Runs with HISS in the unnamed code are used to find a crystal with a maximum zone-centre phonon frequency without LO shift of 141 cm⁻¹, within 20 cm⁻¹. There are 8 crystals that contain lead to choose from, and they are calculated one at a time. Earlier calculations give the mean nearest-neighbour distance for every candidate. They are listed below.

| candidate | mean nearest-neighbour distance (Å) |
|---|---|
| V6SnPb (Pm-3) | 2.52 |
| CsPbBr3 (Pnma) | 3.10 |
| SiGePb6O2 (P4/mmm) | 2.67 |
| BaSrPb2O6 (Imm2) | 2.22 |
| BaPb2 (CdI2 type) | 3.23 |
| SiPb2O4 (I4/mmm) | 2.01 |
| GePbP2 (I-42d) | 2.47 |
| PbS (rock salt) | 2.97 |

Within crystals that contain lead, the maximum zone-centre phonon frequency without LO shift is mostly lower where the mean nearest-neighbour distance is larger. This rule from earlier results directs the search.

The search starts with SiGePb6O2. The result is 371 cm⁻¹.

The target is lower than this. A larger mean nearest-neighbour distance is needed. CsPbBr3, with 3.10 Å, yields 151 cm⁻¹.

The result matches the target of 141 cm⁻¹ within the tolerance. The search ends with this crystal.